Share of Si replaced by Ti as a control on the band gap of SiO2 (P3_121)

For SiO2 (P3_121), the goal is a band gap of 4.26 eV within 0.10 eV, and the share of Si replaced by Ti that gives it is sought through PBEsol calculations in GPAW. Only the settings 0, 33.3, 66.7 and 100 % were available for the runs.

The first run, at 0 %, gives 5.65 eV. Starting at the edge of the range produced a result that was too high. The search therefore continues on the one remaining side with 33.3 %, for which the calculation gives 4.30 eV. Here the target of 4.26 eV is met within the tolerance, after two runs in total.